### Searching crystals that contain copper for a target transverse speed of sound

Which of 10 crystals that contain copper reaches a transverse speed of sound of 2.1 km/s within 0.1 km/s? I address this with LDA calculations in CP2K, one candidate after another.

I start from the volume per atom values of the candidates, known from earlier calculations and collected in the following table.

```json
[
  {"candidate": "CuAgHgSiTe4", "structure": "I-4", "volume per atom (Å³)": 28.531},
  {"candidate": "CuSe", "structure": "zinc blende", "volume per atom (Å³)": 19.468},
  {"candidate": "AlNiCu", "structure": "P3m1", "volume per atom (Å³)": 11.605},
  {"candidate": "Cu3N", "structure": "ReO3 type", "volume per atom (Å³)": 13.175},
  {"candidate": "LaNi2Cu3", "structure": "Cmmm", "volume per atom (Å³)": 14.109},
  {"candidate": "InCuSeS", "structure": "Pmm2", "volume per atom (Å³)": 21.916},
  {"candidate": "InCuSe2", "structure": "I-42d", "volume per atom (Å³)": 23.637},
  {"candidate": "Cu2C", "structure": "antifluorite", "volume per atom (Å³)": 9.706},
  {"candidate": "Cu2HgSiTe4", "structure": "Aem2", "volume per atom (Å³)": 27.089},
  {"candidate": "CuInS2", "structure": "I-42d", "volume per atom (Å³)": 20.291}
]
```

Earlier results for crystals that contain copper show that those with a larger volume per atom mostly have a lower transverse speed of sound. I use this trend to guide the choice of the next candidate.

For the first candidate, LaNi2Cu3, the calculation gives 2.6 km/s. Too high. A crystal with a larger volume per atom comes next, namely CuInS2 at 20.291 Å³, which gives 2.4 km/s. The result exceeds the target. I therefore choose InCuSe2, whose volume per atom is larger at 23.637 Å³, and obtain 2.0 km/s. This crystal is the one sought, as its value is close enough to 2.1 km/s to meet the tolerance.